Target: a bulk modulus of 222.9 GPa, within 1.0 GPa, for one of 9 crystals that contain sodium. Calculations are done one at a time with LDA in Quantum ESPRESSO 7.5. The table below gives the mean nearest-neighbour distance of the candidates as found in earlier calculations.

| candidate | structure | mean nearest-neighbour distance (Å) |
|---|---|---|
| NaAgCl2 | P4/mmm | 2.69 |
| NaF | P6_3/mmc | 2.20 |
| Na2O | antifluorite | 2.35 |
| NaF | rock salt | 2.26 |
| NaF | zinc blende | 2.16 |
| NaTaO3 | cubic perovskite | 2.11 |
| Na2Te | antifluorite | 3.08 |
| Na2Se | antifluorite | 2.88 |
| NaInSi | P4/nmm | 2.83 |

Among crystals that contain sodium, a larger mean nearest-neighbour distance mostly goes with a lower bulk modulus, according to earlier results. The choice follows this. First candidate: Na2Te, with a bulk modulus of 23.0 GPa. The result is below target. Next comes NaTaO3, whose mean nearest-neighbour distance is smaller at 2.11 Å, and it gives 222.2 GPa. It meets the target of 222.9 GPa. This is the crystal sought.